For Li3Sb (Fm-3m), the minimum direct gap depends on the shear strain between [001] and [110]. This search finds the shear strain between [001] and [110] that gives a minimum direct gap of 2.836 eV, within 0.020 eV. The calculations are done with HSE06@PBE in GPAW. Structure relaxation was done in a separate step with r2SCAN. Calculations are restricted to the settings 0, +1.8, +3.6 and +5.4 %.

A first calculation is made at 0 %. It returns 3.055 eV.

An extreme setting was used first. Its result is too high. This leaves the settings on one side only. The workflow selects +1.8 % from them and obtains 2.972 eV.

The last two results define a straight line. This line meets the target at about +4.7 %. The next run uses the nearest setting, +5.4 %, and gives 2.669 eV.

A straight line through the last two runs reaches the target at about +3.4 %. The nearest available setting is +3.6 %. The run at +3.6 % gives 2.836 eV.

The target of 2.836 eV is reached within the tolerance. The search stops after four runs.

Each run of the workflow has one row in the table below. The rows keep the order of the runs.

\begin{tabular}{lr}
\hline
strain (\%) & minimum direct gap (eV) \\
\hline
0 & 3.055 \\
1.8 & 2.972 \\
5.4 & 2.669 \\
3.6 & 2.836 \\
\hline
\end{tabular}